The aim is to find, among 15 crystals that contain gallium, a crystal whose band gap equals 2.92 eV to within 0.10 eV. Candidates are evaluated successively by PBE calculations with CP2K. The crystal structures entering these calculations had been optimized with LDA. The table below lists the previously known mean atomic mass of each candidate.

\begin{tabular}{lrr}
\hline
candidate & structure & mean atomic mass (u) \\
\hline
AlGa4In3Sb8 & R3m & 101.5 \\
Al3Ga4InSb8 & R3m & 90.5 \\
Hf3Nb2Ga3 & P6\_3/mcm & 116.3 \\
ScAlGa2O6 & Cm & 30.7 \\
Ga3Te & Fm-3m & 84.2 \\
Al2Ga3InN6 & Cm & 38.5 \\
GaIn4CuO8 & F-43m & 51.5 \\
GaInAsN & P3m1 & 68.4 \\
Al2GaInO6 & P-3m1 & 33.5 \\
Ga2S3 & Imm2 & 47.1 \\
GaInO3 & P6\_3/mmc & 46.5 \\
Hf3Ta2Ga3 & P6\_3/mcm & 138.3 \\
NbVGa6 & C2/m & 70.3 \\
GaIn5P6 & Pm & 69.1 \\
Zn2AlGa2InO8 & Pm & 38.6 \\
\hline
\end{tabular}

The choice of the next candidate is informed by earlier results for crystals that contain gallium, in which the band gap tends to be smaller where the mean atomic mass is higher.

1. Calculation of the band gap of GaInAsN, the first candidate, gives 0.00 eV.
2. The value lies below the target. The next candidate, ScAlGa2O6, has a lower mean atomic mass of 30.7 u and gives 3.52 eV.
3. From a straight line through the last two results, a mean atomic mass of about 37.1 u is expected to meet the target. The remaining candidate nearest to this is Al2Ga3InN6, at 38.5 u, giving 2.05 eV.
4. A linear estimate places the target at a mean atomic mass of about 33.9 u. Among the candidates still available, Al2GaInO6 (33.5 u) lies nearest and returns 2.89 eV.

This identifies the crystal sought, and no further candidates need to be examined.